**Finding the strain along [1-100] under uniaxial stress that gives LuNi5 (P6/mmm) the wanted volume per atom**

The question addressed here is at which strain along [1-100] under uniaxial stress the volume per atom of LuNi5 (P6/mmm) reaches 13.313 Å³, within 0.009 Å³, and calculations with VASP 6.6.1 at the PBE level are used to answer it. Calculations are available only at -1, 0, +1 and +2 %, so the answer has to be drawn from these settings.

The opening run is made at 0 % and returns 13.374 Å³.

The result so far was too high, and since stretching a crystal usually gives it more volume, the next run used -1 %, which gave 13.318 Å³. As this result falls within the tolerance around the target of 13.313 Å³, the search stopped at this point.